## Choice of strain along [001] under uniaxial stress for a target mean nearest-neighbour distance in Co7Cu (C2/m)

For Co7Cu (C2/m), the mean nearest-neighbour distance is to be brought to 2.4303 Å, within 0.0006 Å, by choice of strain along [001] under uniaxial stress. Each run is a calculation with PBEsol in GPAW 26.7.0. The calculations are restricted to the settings -1, -0.5, 0, +0.5 and +1 %.

Starting at 0 % gives 2.4372 Å.

The current result is too high. It is known that stretching a crystal usually moves its atoms apart. The search therefore moves to -1 %, which yields 2.4305 Å. The result lies within the tolerance, and the search stops here, after two runs.